**Finding a wanted effective electron mass among crystals that contain silicon**

The task is to find, among 10 crystals that contain silicon, one with an effective electron mass of 0.290 mₑ, to within 0.020 mₑ. Each candidate needs its own RPBE calculation in SIESTA.

Previous calculations supply the band gap of all candidates, listed below.

| candidate | structure | band gap (eV) |
|---|---|---|
| ZrHfSi2O8 | Immm | 1.5 |
| Lu2HfSiO7 | Cm | 4.6 |
| TiSi2SnO8 | Pmmm | 1.2 |
| SiO2 | C222_1 | 6.1 |
| SiC | wurtzite | 2.4 |
| SiCO4 | Cc | 6.6 |
| SiGeO4 | C222_1 | 3.9 |
| ZrSi2SnO8 | Immm | 1.8 |
| HfSi2SnO8 | Immm | 1.8 |
| Si2SnO6 | C2 | 3.0 |

Among crystals that contain silicon, those with a larger band gap mostly have a larger effective electron mass in earlier results, and this guides our choice. Si2SnO6 comes first, with an effective electron mass of 0.695 mₑ. To bring the value down, you take SiC, with a smaller band gap (2.4 eV), and obtain 0.373 mₑ. That is too high, so the next candidate has a smaller band gap: ZrSi2SnO8, with 1.8 eV. It gives 0.308 mₑ. The value is close enough to 0.290 mₑ, so this crystal is the answer.